This search determines the share of Ti replaced by Hf that brings the distance to the site's neighbours of Ti2N (rutile) to 2.174 Å, within 0.006 Å. Calculations use r2SCAN+SOC and are performed in the unnamed plane-wave code. Runs are available only at the following settings: 0, 6.25, 12.5 and 25 %.

Run 1, at 0 %: 2.072 Å.
Run 1 was made at an extreme setting, and its result was too low. The search therefore continues on one side only, with 12.5 %. Result: 2.173 Å.
This meets the target within the tolerance, which concludes the search.